Which of 12 crystals that contain sulfur has a formation energy of -1.72 eV/atom, within 0.06 eV/atom? To answer this, PBEsol calculations in VASP were run for one candidate at a time.

For all candidates, the mean atomic mass was known beforehand:

```
candidate   structure  mean atomic mass (u)
Zn2HgS3            P1                 71.25
Zr2SiGeS2       P-4m2                 57.88
AlCd2AgS4       I-42m                 60.99
Na4ZnCdS4        I222                 39.80
Sn2Pb2SeS3     I4/mmm                103.37
Cs2Y2S3O           Pm                 69.48
CsS3F             R3m                 49.62
Cd2TeS         P4/mmm                 96.12
ZrTi3S2O6        C2/m                 32.91
AlAuS2       P6_3/mmc                 72.02
Li2ZnSnS4       I-42m                 40.78
RbCu3S2          C2/m                 56.70
```

Earlier results for crystals that contain sulfur showed that those with a higher mean atomic mass mostly had a higher formation energy. This trend guided the choice of candidates. For Li2ZnSnS4, the first candidate, the result was -0.90 eV/atom. Since the value exceeded the target, ZrTi3S2O6 was chosen for its lower mean atomic mass of 32.91 u. Its result was -2.56 eV/atom. The last two results, joined by a straight line, pointed to a mean atomic mass of about 36.89 u. Among the remaining crystals, Na4ZnCdS4 was closest at 39.80 u, giving -0.93 eV/atom. Search outcome: no match after three runs. Expected mean atomic mass of the wanted crystal, from the data and the search rule: 32.91 u to 39.80 u. Untried candidates in that range: none. Closest result: Na4ZnCdS4, -0.93 eV/atom.